The minimum direct gap of crystals that contain magnesium: selecting a candidate with a desired value

The aim here is to identify, among 13 crystals that contain magnesium, a crystal whose minimum direct gap equals 5.57 eV within 0.20 eV. Candidates are calculated one after another with HSE06 in VASP 6.6.1. The crystal structures had been relaxed beforehand with PBEsol. The following table lists the candidates together with their known mean atomic mass.

```
candidate           mean atomic mass (u)
Mg5ZnBiAsP2 (Amm2)                  53.3
MgPbTeSe (P3m1)                    109.5
MgCdNF (P3m1)                       42.4
MgTiIn2N4 (P-6m2)                   44.7
BaMgZrTiO6 (F-43m)                  39.7
BaLi2MgAsPO8 (P3)                   29.2
MgZnTe2 (P-4m2)                     86.2
Mg2SnS3 (Immm)                      43.9
Mg5ZnO6 (Cmmm)                      23.6
MgZnSe2 (P3m1)                      61.9
Mg2Ge2N3Cl3 (R3)                    34.2
Mg5TeS4 (R3m)                       37.7
RbMg2AsSe (I-4m2)                   57.6
```

The choice is guided by a trend in earlier results for crystals that contain magnesium: those with a higher mean atomic mass mostly show a smaller minimum direct gap.

The first calculation, for BaMgZrTiO6, gives a minimum direct gap of 2.84 eV. This result is too low, so a crystal with a lower mean atomic mass is taken next: Mg5ZnO6, with a mean atomic mass of 23.6 u. It gives 5.65 eV. Accordingly, this is the crystal that was looked for, and no further candidates need be examined.